Screening of crystals of space group P31m that contain sulfur for a given lattice parameter a

We looked for a lattice parameter a of 7.30 Å, within 0.02 Å, among 11 crystals of space group P31m that contain sulfur. One candidate at a time was calculated with PBE in the unnamed plane-wave code. The table below gives the known mean atomic mass for each candidate.

\begin{tabular}{lr}
\hline
candidate & mean atomic mass (u) \\
\hline
Zn3Hg3TeSe3S2 & 102 \\
Cd6TeSe2S3 & 88 \\
Zn3Cd3TeSe3S2 & 80 \\
Cd6Te2SeS3 & 92 \\
Mg6Te2SeS3 & 48 \\
Mg2Zn3CdSe3S3 & 58 \\
Zn6Te3Se2S & 80 \\
Hg6Te2SeS3 & 136 \\
CdHg5S6 & 109 \\
Zn3Hg3Te2Se3S & 110 \\
MgZn3Sn2Se3S3 & 66 \\
\hline
\end{tabular}

For crystals of space group P31m that contain sulfur, earlier results indicate that the lattice parameter a is mostly larger where the mean atomic mass is higher. The choice of candidates follows this trend. For the first candidate, MgZn3Sn2Se3S3, the lattice parameter a came out as 6.86 Å. With the result below the target, we turned to Zn3Hg3Te2Se3S, whose mean atomic mass of 110 u is higher. It yielded 7.42 Å. Drawing a straight line through the last two results gives a mean atomic mass of about 101 u for the target. We chose Zn3Hg3TeSe3S2, at 102 u, and obtained 7.29 Å. It is therefore the crystal that was looked for. The search required three runs.